At which share of Cu replaced by Ag does the lattice parameter a of Mg3Cu5 (C222) reach 5.2896 Å, to within 0.0200 Å? Calculations with PET-OMAD-S in UPET 0.3.1 answer the question. The available runs cover 0, 40, 60, 80 and 100 % and nothing in between.

We start at 40 % and obtain 5.4721 Å. To see which way the value moves after a first result that is too high, we add a run at 0 % and obtain 5.2914 Å. This result falls inside the tolerance, and the search stops here.